Target minimum direct gap for ZnCu2SiTe4 (I-42m): a search over biaxial strain in the (001) plane

The aim of this search is to find the biaxial strain in the (001) plane at which the minimum direct gap of ZnCu2SiTe4 (I-42m) reaches 0.36 eV, within 0.01 eV. Each setting is checked by a calculation with PBEsol+U in VASP. A prior relaxation with HSE06 provided the crystal structures on which these calculations are based. No runs can be made between the listed settings, which are 0, +0.8, +1.6 and +2.4 %.

Starting at 0 %, the workflow obtains 0.49 eV. With the starting setting at the edge of what is available and its result above the target, the search can only proceed in one direction. It moves to +1.6 %, where the calculation returns 0.42 eV. A straight line through the last two runs reaches the target at about +2.97 %. The nearest available setting is +2.4 %, which gives 0.36 eV. Since the result falls inside the tolerance, the search is complete after three runs.